# The defect formation energy of point defects in crystals that contain tantalum and the choice of a suitable crystal

Among 15 point defects in crystals that contain tantalum, one is sought whose defect formation energy equals 1.7 eV within 0.3 eV. The candidates are calculated one after the other with PBEsol in Quantum ESPRESSO 7.5.

The table below lists the maximum shift of a host atom of each candidate, as obtained in earlier calculations.

```
candidate	crystal structure	defect	max. shift of a host atom (Å)
TiTaNbC3	Imm2	C vacancy (site 2 of 3), cell of 29 atoms	0.100
TaMoC2	P-6m2	Ta-on-Mo antisite, cell of 36 atoms	0.037
TaWMo2Si8	Pmmm	Ta-on-Si antisite (next to 4 Mo, 5 Si and 1 Ta), cell of 24 atoms	0.045
LaYTa2O8	C2	Cu interstitial, cell of 25 atoms	0.171
Ta2WMoN4	P3m1	Ta vacancy (site 2 of 2), cell of 31 atoms	0.107
HfTaC2	R-3m	Ta vacancy, cell of 27 atoms	0.102
Ta2NbIr	Heusler	Ta vacancy, cell of 31 atoms	0.077
TaW6Mo	P2/m	Mo-on-Ta antisite, cell of 32 atoms	0.023
ZrTaNb2N4	P-6m2	H interstitial, cell of 33 atoms	0.029
TaNbAl6	C2/m	C interstitial, cell of 25 atoms	0.126
ScTaPb2O6	Amm2	O vacancy (next to 2 Sc), cell of 29 atoms	0.165
HfTa2Nb3N6	Amm2	Nb vacancy (site 1 of 3), cell of 23 atoms	0.074
TaCoW2	F-43m	Ta vacancy, cell of 31 atoms	0.094
TaNb2N3	P-6m2	C interstitial, cell of 25 atoms	0.700
Li2TaNbO6	R3	Li-on-Ta antisite, cell of 40 atoms	0.229
```

Earlier results for point defects in crystals that contain tantalum show that those with a larger maximum shift of a host atom mostly have a higher defect formation energy. This guides the choice of candidates.

The first candidate is the O vacancy in ScTaPb2O6, whose defect formation energy comes out as 4.8 eV. To lower the result, the search moves to a smaller maximum shift of a host atom: the Mo-on-Ta antisite in TaW6Mo, with 0.023 Å, gives 0.2 eV. The last two results suggest, by a linear estimate, a maximum shift of a host atom of about 0.069 Å. The Nb vacancy in HfTa2Nb3N6 is closest among those left, at 0.074 Å. It yields 1.8 eV. As this agrees with the target value of 1.7 eV within the tolerance, this crystal is the one sought.